**MgCuSb (half-Heusler): setting the mean nearest-neighbour distance by adjusting the biaxial strain in the (001) plane**

You wanted to know what biaxial strain in the (001) plane brings the mean nearest-neighbour distance of MgCuSb (half-Heusler) to 2.6977 Å, give or take 0.0010 Å. I ran PBE calculations in GPAW to find out. We can run at -1.5, -0.75, 0, +0.75 and +1.5 %, but not at anything in between or beyond those.

Starting at +1.5 %, I obtained 2.7198 Å. So far the value had come out too high. As stretching a crystal usually moves its atoms apart, the sensible next step was 0 %, and that run gave 2.7047 Å.

Drawing a straight line through the last two results gives about −0.70 % for the target. The closest setting I could use was −0.75 %, and there the result was 2.6977 Å. That falls within the tolerance, so no further runs were needed.